## Finding the pressure at which WMoS4 (Pmma) reaches a given effective hole mass

The question was which pressure gave WMoS4 (Pmma) an effective hole mass of 0.59 mₑ, within 0.01 mₑ. It was answered with calculations using optB88-vdW in CP2K. Structural relaxation had been done earlier with PBE+D3(BJ), and those structures were used as input. Calculations could be carried out only at 0, 1, 2, 3 and 4 GPa.

The search began at 1 GPa, which gave 0.65 mₑ.

The result was too high. With only one point, the direction was unknown, so 0 GPa was tried next, and it gave 0.69 mₑ.

The previous step moved away from the target, so the search turned to 2 GPa, on the other side. This gave 0.62 mₑ.

The last two runs, joined by a straight line, pointed to about 2.9 GPa. At 3 GPa, the closest available setting, the result was 0.59 mₑ.

The result lay close enough to the target of 0.59 mₑ, so the search stopped here.